This search goes through 10 crystals of space group P6/mmm, one at a time, until one shows a density of 6.628 g/cm³ within 0.300 g/cm³. Method: LDA in VASP. The mean atomic mass is already known for every candidate and is listed below.

```
candidate  mean atomic mass (u)
SiTe                      77.84
MgB2                      15.31
TiSi2                     34.68
ScB2                      22.19
Re                       186.21
B2AsN                     27.64
MgH2                       8.77
Ge                        72.63
YRh5                     100.58
In2Bi                    146.21
```

For crystals of space group P6/mmm, earlier calculations found a higher density mostly where the mean atomic mass is higher. The next candidate is picked on that basis. The search begins with B2AsN, whose density is 4.036 g/cm³. Since the value is too low, TiSi2 is tried next for its higher mean atomic mass of 34.68 u. It gives 4.281 g/cm³. To raise the result, the next crystal has a higher mean atomic mass: Ge, at 72.63 u. Its calculation gives 6.700 g/cm³. This is the crystal sought, and the search ends.